The target was a volume per atom of 10.24 Å³, with a tolerance of 0.40 Å³, and the candidates were 10 crystals of four elements. Each run used WC in SIESTA and covered a single candidate. The table below listed the candidates with their mean atomic mass, which was known before the search began.

```
candidate	mean atomic mass (u)
Ti4Sn2CN (P-3m1)	56.9
Ni4Pd3SiGe4 (I4mm)	72.7
LiGeBO4 (I-4)	22.1
MgGa2Te2Se2 (C2)	82.4
LiCuBi2O6 (R32)	58.4
K2BaGeO4 (I-4)	44.0
AlGa3Ag4O8 (R-3m)	49.7
Mg2TiGeO6 (C2/m)	26.5
Sc3Zn2GaO8 (R-3m)	33.1
Zr2HfTiO8 (I-4)	44.7
```

For crystals of four elements, earlier results indicated that a higher mean atomic mass mostly went with a larger volume per atom. We used this to choose among the candidates. For the first candidate, K2BaGeO4, the calculation gave 19.74 Å³. Since the last result was too high, a candidate with a lower mean atomic mass was taken. For LiGeBO4 (22.1 u), 10.14 Å³ was obtained. This crystal fell within the tolerance, so the search was complete after two runs.